### The density of states near the Fermi level of crystals that contain antimony and the search for a target value

Among 10 crystals that contain antimony, we search for one with a density of states near the Fermi level of 0.56 states/eV per atom within 0.01 states/eV per atom, calculating each candidate separately with r2SCAN in the unnamed plane-wave code. For each candidate, the mean nearest-neighbour distance was already available from earlier calculations:

<table>
<tr><th>candidate</th><th>mean nearest-neighbour distance (Å)</th></tr>
<tr><td>InAu2SnSb (P3m1)</td><td>2.810</td></tr>
<tr><td>Cu3SbSe4 (I-42m)</td><td>2.426</td></tr>
<tr><td>Gd4BiSbN4 (P4/mmm)</td><td>2.542</td></tr>
<tr><td>PtSnSb (Pmn2_1)</td><td>2.672</td></tr>
<tr><td>GaAlSb2 (C222)</td><td>2.811</td></tr>
<tr><td>Fe3Cu3Sb2 (P-4m2)</td><td>2.687</td></tr>
<tr><td>MgZn3Sb2S (P4/mmm)</td><td>2.664</td></tr>
<tr><td>Al2In2SbAs5 (R3m)</td><td>2.569</td></tr>
<tr><td>ThSb (CsCl type)</td><td>3.347</td></tr>
<tr><td>Ta3Sb (Pm-3n)</td><td>2.712</td></tr>
</table>

Among crystals that contain antimony, a larger mean nearest-neighbour distance has mostly come with a higher density of states near the Fermi level in earlier results. The search used this to decide which candidate to try.

1. The first candidate is Ta3Sb, and its density of states near the Fermi level comes out as 0.32 states/eV per atom.
2. The result is below the target, so we choose a crystal with a larger mean nearest-neighbour distance, namely GaAlSb2 (2.811 Å). It gives 0.34 states/eV per atom.
3. Too low, so a crystal with a larger mean nearest-neighbour distance is tried: ThSb, at 3.347 Å, which gives 0.92 states/eV per atom.

The target was 0.56 states/eV per atom. Judging by the results and the guiding rule, this requires a mean nearest-neighbour distance from 2.811 Å to 3.347 Å. No candidate left to try has a value in this window, so the search stops. The nearest value found was 0.34 states/eV per atom, for GaAlSb2.